# Search over the biaxial strain in the (001) plane for a target effective hole mass of W2Mo2Se5S3 (Pm)

Calculations with PBE+D3(BJ) in VASP 6.6.1 are used to find the biaxial strain in the (001) plane at which W2Mo2Se5S3 (Pm) has an effective hole mass of 1.04 mₑ, to within 0.02 mₑ. No settings other than -2.4, -1.2, 0, +1.2 and +2.4 % were considered in the runs.

At 0 %, the first run yields 0.86 mₑ. This is too low, and the direction of the required change is not known from one run, so a second run is made at +1.2 %. It gives 0.78 mₑ. A straight line through the last two runs reaches the target at about -2.7 %. The nearest available setting, -2.4 %, gives 1.05 mₑ. With this, the tolerance is satisfied. In total, three runs were made.